## Setting the band gap of K3IO (Pm-3m) by adjustment of pressure

For K3IO (Pm-3m), the pressure is varied until the calculated band gap equals 2.00 eV within 0.03 eV. All runs use r2SCAN in GPAW. Calculations are available only at the following settings: 0, 2, 4 and 6 GPa.

The first run, at 0 GPa, gives 1.61 eV.

The first run, at the extreme setting, fell short of the target. The search is thus confined to one side, and the next run, at 4 GPa, gives 1.99 eV.

The result is close enough to the target, and the search stops after two runs.